At which pressure does the lattice parameter b of ZnAg6Sn (Pmm2) reach 5.74 Å, within 0.01 Å? To answer this I ran calculations with r2SCAN in VASP. Runs are possible only at the following settings: 0, 2.5, 5 and 10 GPa.

The calculation at 0 GPa, the first of the series, gave 5.93 Å. With the result too high, I relied on the fact that pressure usually shortens the lattice parameters. That points towards 2.5 GPa, which gave 5.87 Å. The last two runs, joined by a straight line, suggest about 7.9 GPa. At 10 GPa, the nearest setting available, the result was 5.73 Å. With this result the target is met within the tolerance, after three runs.

Below is a table of all the runs mentioned, kept in their original order.

| pressure (GPa) | b (Å) |
|---|---|
| 0 | 5.93 |
| 2.5 | 5.87 |
| 10 | 5.73 |